# Screening of crystals that contain indium for a given transverse speed of sound

The aim was to find which of 14 crystals that contain indium has a transverse speed of sound of 3.0 km/s, within 0.1 km/s. Candidates were calculated one after another using SevenNet-l3i5 in SevenNet 0.13.0. Previous calculations give the volume per atom of all candidates. They are summarised in the table that follows.

| candidate | volume per atom (Å³) |
|---|---|
| ScInCdO4 (R3m) | 14.2 |
| Al4In4Sb3AsP4 (Cm) | 27.3 |
| YSc2In2N5 (Imm2) | 12.9 |
| Nb6InSn (P-4m2) | 19.0 |
| InFe3C (Pm-3m) | 11.5 |
| Al2In4As5P (Cm) | 27.0 |
| In2NiPdSn4 (P-3m1) | 24.0 |
| GaInSb2 (P-4m2) | 33.1 |
| InNi3Sn2 (P6/mmm) | 17.6 |
| InCu2N (R-3m) | 13.7 |
| LiInO (P4/mmm) | 13.5 |
| NaInS2 (Pna2_1) | 27.7 |
| Al2Ga3InN6 (Pm) | 12.0 |
| YSc2In2N5 (Cmmm) | 12.9 |

Earlier results for crystals that contain indium show that those with a larger volume per atom mostly have a lower transverse speed of sound. This trend guides the choice of candidates.

1. We started with GaInSb2, which gave 1.7 km/s.
2. To raise the result, the next candidate needed a smaller volume per atom. Nb6InSn, with 19.0 Å³, gave 2.2 km/s.
3. The last result fell short of the target. We therefore moved to a smaller volume per atom and calculated YSc2In2N5 (Imm2) (12.9 Å³), obtaining 3.8 km/s.
4. The last two results define a straight line that reaches the target at a volume per atom of about 16.0 Å³. The nearest remaining candidate, InNi3Sn2 with 17.6 Å³, gave 2.0 km/s.
5. A straight line through the last two results puts the target at a volume per atom of about 15.0 Å³. Of the remaining candidates, ScInCdO4 comes nearest, at 14.2 Å³, and it gave 2.6 km/s.
6. Since the value was below the target, we chose a crystal with a smaller volume per atom. The choice was LiInO, at 13.5 Å³, which gave 3.0 km/s.

It is therefore the crystal that was looked for. The search required six runs.